# Finding the pressure that gives HfWO5 (Pmma) the wanted lattice parameter a

At which pressure does the lattice parameter a of HfWO5 (Pmma) reach 7.3160 Å, within 0.0060 Å? Calculations with WC in SIESTA are used to find out. Only the settings 0, 2.5, 5 and 10 GPa can be computed.

At 2.5 GPa, the starting point, the result is 7.3410 Å. It is established that pressure usually shortens the lattice parameters. With the value so far too high, the search continues at 10 GPa. The result is 7.2591 Å. A straight line through the last two runs reaches the target at about 4.8 GPa. The nearest available setting is 5 GPa, which gives 7.3125 Å. This is within the tolerance, and the search ends.